**Finding the strain along [111] under uniaxial stress that gives Ge (diamond) a target volume per atom**

Which strain along [111] under uniaxial stress brings the volume per atom of Ge (diamond) to 23.977 Å³ within 0.020 Å³? PET-OMat-S runs in UPET 0.3.1 decide it. Settings other than 0, +0.75, +1.5 and +2.25 % cannot be run.

First run at +0.75 %: 24.121 Å³. The result so far is too high, and stretching a crystal usually gives it more volume. 0 % is therefore next and gives 23.989 Å³. That meets the target of 23.977 Å³ within tolerance after two runs. Search complete.